At which share of Mg replaced by Zn does the band gap of MgSiN2 (Pna2_1) reach 5.342 eV, within 0.030 eV? Calculations with HSE06 in VASP 6.6.1 answer this. The crystal structures come from an earlier relaxation with PBE. Only the settings 0, 25, 50, 75 and 100 % are available for a run, and the search stays within them.

The search begins at 25 %, which gives 5.012 eV. The value is too low, but one run cannot tell us the direction. So we try 0 % and obtain 5.355 eV. The search ends here, since the result matches 5.342 eV within the tolerance.